# Control of minimum direct gap in ZrO2 (P4_2/mnm) by biaxial strain in the (001) plane

This section searches for the biaxial strain in the (001) plane that gives ZrO2 (P4_2/mnm) a minimum direct gap of 3.552 eV, with a tolerance of 0.005 eV. All runs use PBEsol, as implemented in GPAW. Calculations are available only at 0, +1.2, +2.4 and +3.6 %.

We start at 0 %, which gives 3.611 eV.
The value from the first run, at the end of the range, is too high. The search therefore continues on the one remaining side with +2.4 %, which yields 3.549 eV.
This run is within the tolerance, and the search concludes after two runs.